## The pressure at which AlH3 (R-3c) has the wanted density

Goal: find the pressure at which AlH3 (R-3c) has a density of 1.53 g/cm³ (±0.01 g/cm³). All runs used PBE in VASP. Runs are only available at 0, 1.5, 3 and 4.5 GPa.

First run at 3 GPa, result 1.59 g/cm³. So far the result is too high. Because pressure raises the density, the setting moves to 1.5 GPa, which gives 1.53 g/cm³. That meets the target of 1.53 g/cm³ within the tolerance, so no further runs are needed.